To find the biaxial strain in the (010) plane that gives SiSn3O8 (Pmmm) a density of 6.44 g/cm³ within 0.02 g/cm³, I ran rigid-ion Morse calculations in LAMMPS. The available settings for runs are -2, -1, 0, +1 and +2 %, and no others.

At -2 %, the first run gives 6.59 g/cm³. The value so far is too high. Since stretching a crystal usually lowers its density, the next run was 0 %, which gave 6.41 g/cm³. With the target between the results at -2 % and 0 %, the next setting is -1 %, giving 6.50 g/cm³. No setting reaches the target of 6.44 g/cm³ within the tolerance. The target lies between the results for -1 % and 0 %, which are neighbouring settings, but neither result is close enough. The closest is 0 %, at 6.41 g/cm³. A straight line between the two results reaches 6.44 g/cm³ at about -0.3 %.